## Picking one of the crystals that contain oxygen by its Young's modulus

To find which of 9 crystals that contain oxygen had a Young's modulus of 275.7 GPa (tolerance 6.0 GPa), I calculated the Young's modulus candidate by candidate using Quantum ESPRESSO 7.5 with LDA.

I started from the formation energy values that earlier calculations had produced for the candidates:

| candidate | formation energy (eV/atom) |
|---|---|
| BaTaO3 (cubic perovskite) | −3.2927 |
| ZrNbO4 (P-4m2) | −3.2871 |
| SnO2 (fluorite) | −1.7933 |
| ZrCO4 (I4_1/amd) | −2.6792 |
| ZrGeO4 (I-4m2) | −2.7948 |
| Ba2ScGaO4F2 (I4/mmm) | −3.3270 |
| ZrSiO4 (I4_1/amd) | −3.5641 |
| ScGaCu2O4 (P-3m1) | −2.0982 |
| BaSrTi2O6 (Fm-3m) | −3.5412 |

For crystals that contain oxygen, a higher formation energy had mostly gone with a lower Young's modulus in earlier results. I chose candidates with that in mind.

The search began with ZrGeO4, for which I got 154.2 GPa. That was too low, so I took a crystal with a lower formation energy next: ZrSiO4, with a formation energy of −3.5641 eV/atom. It gave 278.1 GPa. That was within the tolerance of the target, so this crystal was the one I was looking for.